# Dependence of the band gap of Sr2SnO4 (I4/mmm) on biaxial strain in the (100) plane

The biaxial strain in the (100) plane is sought at which Sr2SnO4 (I4/mmm) has a band gap of 3.147 eV, with a tolerance of 0.030 eV. Calculations with PBEsol in GPAW 26.7.0 decide the question. Only the settings -2, -1, 0, +1 and +2 % can be computed.

At 0 % the calculation yields 2.889 eV.

The value is below the target. To find which way the setting must move, a second run is made at −2 %, which gives 3.147 eV. The deviation from 3.147 eV is within the tolerance. The search is complete after two runs.